This search uses PBE in VASP 6.6.1 to find the biaxial strain in the (0001) plane at which YSc2In2N5 (R3m) reaches an in-plane stress of −10.76 GPa within 1.00 GPa. Runs were not possible at arbitrary settings. We could use -3, -1.5, +1.5 and +3 % and no others.

At +3 %, the starting point, the calculation yields 10.54 GPa.

The result so far is too high. Since more stretching needs more tensile stress, the next setting should lie on the side that corrects this, so we ran −1.5 %, which gave −6.32 GPa.

The last two runs define a straight line, and it meets the target at about −2.7 %. Since −3 % is the nearest setting we can use, we run there and find −13.35 GPa.

No available setting gives a result within the tolerance. The neighbouring settings −3 % and −1.5 % bracket the target of −10.76 GPa, yet both miss it. Of the two, −3 % comes closest, at −13.35 GPa. Interpolating linearly between them, we would expect the target near −2.4 %.